**Which of the crystals of space group C2/c has the wanted volume per atom**

Among 13 crystals of space group C2/c, which has a volume per atom of 12.1 Å³? We accept a deviation of 0.3 Å³. The volume per atom comes from PBE+U calculations in VASP, one candidate at a time.

We already have the mean atomic mass for all candidates. The table lists it.

```
candidate	mean atomic mass (u)
BaCrInF7	43.71
CsRb3Co2O5	53.38
LaMn2O4	44.68
BaScCoF7	37.42
Sr2MnO3	46.36
LiNiCu2F7	29.61
CoRhF5	36.69
MgAl2Ni2O7	25.64
Sr3CoRuO6	47.17
SrVF5	33.36
Rb2Fe3O4	44.72
NaNi2AgF7	34.66
La3Gd2Ir2	159.38
```

For crystals of space group C2/c, earlier results show that a higher mean atomic mass mostly goes with a larger volume per atom. This guides the choice.

We start with La3Gd2Ir2, which gives 29.5 Å³. Since the value is too high, the next candidate has a lower mean atomic mass. That is SrVF5, with 33.36 u. Its result is 16.8 Å³. We need to come down, so we choose MgAl2Ni2O7, whose mean atomic mass is lower, at 25.64 u. This gives 12.1 Å³. That matches the target of 12.1 Å³. The search ends here.